We want the elastic constant C11 of KI (rock salt) to come to 60.7 GPa, give or take 2.0 GPa, and we look for the pressure that does this. Each run is a PBEsol calculation in Quantum ESPRESSO. The available settings are 0, 1, 2, 3 and 4 GPa, and no others can be used for a run.

At 0 GPa, the starting point, the result is 31.1 GPa. With the first run at one end of the range giving too low a value, the search can only continue toward the other end. The next step is 2 GPa, which yields 55.0 GPa. We keep going the same way, to 4 GPa, and obtain 76.9 GPa. The target is bracketed by 2 GPa and 4 GPa. A run at 3 GPa, between the two, gives 66.1 GPa. Between 2 GPa and 3 GPa there is no further setting to try, and neither of them comes within the tolerance of the target, even though 60.7 GPa lies between their results. The closer one is 3 GPa, giving 66.1 GPa. Drawing a straight line between the two results, the target is reached at about 2.5 GPa.